For Pt2Si (I4/mmm), the shear strain between [100] and [001] was sought at which the Fermi velocity equalled 10.374 ×10⁵ m/s to within 0.006 ×10⁵ m/s. The runs used RPBE in VASP 6.6.1. Calculations could be carried out only at 0, +1.12, +2.25 and +3.38 %.

A first calculation was made at 0 %. The result was 10.404 ×10⁵ m/s.

A value that was too high came from the first run, which had used the setting at the end of the range. The search therefore continued with +1.12 % on the only side left, and this run gave 10.375 ×10⁵ m/s.

This was within the tolerance of the target, and the search ended after two runs.